## Screening films with (11-20) faces that contain tellurium by surface energy

The task is to find, among 15 films with (11-20) faces that contain tellurium, a crystal with a surface energy of 0.723 J/m², to within 0.010 J/m². Each candidate is calculated separately with Stillinger-Weber in LAMMPS 22 Jul 2025.

For every candidate, the mean nearest-neighbour distance is already known from earlier calculations. Here they are.

\begin{tabular}{lrrr}
\hline
candidate & crystal structure & film & mean nearest-neighbour distance (Å) \\
\hline
Cd2HgTe2Se(11-20) & P3m1 & 9.0 Å & 2.7104 \\
Zn2Cd2Te3Se(11-20) & R3m & 11.1 Å & 2.6363 \\
Zn5Te4Se(11-20) & R3m & 8.5 Å & 2.5837 \\
ZnCdTeSe(11-20) & R3m & 6.6 Å & 2.5467 \\
ZnHgTeS(11-20) & R3m & 8.6 Å & 2.4740 \\
Zn4CdTeSe4(11-20) & R3m & 8.2 Å & 2.4949 \\
ZnTe(11-20) & wurtzite & 6.4 Å & 2.6419 \\
ZnCd2TeSe2(11-20) & P3m1 & 8.8 Å & 2.5704 \\
Cd2Hg2Te3Se(11-20) & R3m & 11.6 Å & 2.7313 \\
Zn2Cd3Te3S2(11-20) & R3m & 8.5 Å & 2.5598 \\
Hg2TeSe(11-20) & R3m & 11.2 Å & 2.6750 \\
Zn3TeSeS(11-20) & P3m1 & 8.2 Å & 2.4392 \\
Cd5Te4S(11-20) & R3m & 9.0 Å & 2.7161 \\
Zn5Te2Se2S(11-20) & R3m & 8.3 Å & 2.4657 \\
Hg3TeS2(11-20) & P3m1 & 6.6 Å & 2.5808 \\
\hline
\end{tabular}

In earlier results for films with (11-20) faces that contain tellurium, crystals with a larger mean nearest-neighbour distance mostly show a lower surface energy. The choice of candidate follows this trend.

We begin with Zn4CdTeSe4(11-20). Its surface energy comes out as 0.771 J/m². We are above the target, so the next crystal should have a larger mean nearest-neighbour distance. ZnCdTeSe(11-20) fits, with 2.5467 Å, and gives 0.748 J/m². Drawing a straight line through the last two results, we expect the target near a mean nearest-neighbour distance of 2.6030 Å. The closest remaining candidate is Zn5Te4Se(11-20) at 2.5837 Å, and it gives 0.732 J/m². This is within the tolerance of the target, so this crystal is the one we were looking for.